## Biaxial strain in the (001) plane needed for SrLi2Ga2 (I4/mmm) to reach a target maximum zone-centre phonon frequency without LO shift

The task was to find the biaxial strain in the (001) plane at which the maximum zone-centre phonon frequency without LO shift of SrLi2Ga2 (I4/mmm) reached 352.72 cm⁻¹, within 1.00 cm⁻¹. This was determined with PBEsol calculations in GPAW 26.7.0. Runs were possible only at 0, +1, +2 and +3 %.

The first run, at +1 %, gave 344.89 cm⁻¹. Too low. A further run at +2 % was made to establish the direction and returned 336.39 cm⁻¹.

The last two runs, joined by a straight line, indicated about +0.1 %. At 0 %, the closest available, the result was 353.04 cm⁻¹. That value lay within the tolerance, and the search was closed.